We look for a formation energy of -1.51 eV/atom, within 0.06 eV/atom, among 12 crystals of space group Im-3, calculating one candidate at a time with PBE in VASP.

This table lists the known mean atomic mass of each candidate.

| candidate | mean atomic mass (u) |
|---|---|
| Y12InNi6 | 81 |
| ErNi4As12 | 77 |
| SmFe4P12 | 44 |
| DyMn4Sb12 | 108 |
| CaMn4Cu3O12 | 32 |
| TbFe4P12 | 44 |
| ErFe4Sn12 | 107 |
| SrCu3Ru4O12 | 44 |
| MgV4Mn3O12 | 29 |
| FeSb3 | 105 |
| YCo4P12 | 41 |
| NaFe4Sb12 | 100 |

For crystals of space group Im-3, earlier results suggest that the formation energy is mostly higher when the mean atomic mass is higher. We let this guide the search. The calculation for SmFe4P12, the first candidate, gives -0.62 eV/atom. Since the value is too high, the next candidate has a lower mean atomic mass: MgV4Mn3O12 with 29 u, giving -2.08 eV/atom. From the last two results, a linear estimate gives a mean atomic mass of about 35 u. We take CaMn4Cu3O12, the nearest remaining crystal at 32 u, and get -1.52 eV/atom. That matches -1.51 eV/atom closely enough, and we have found our crystal.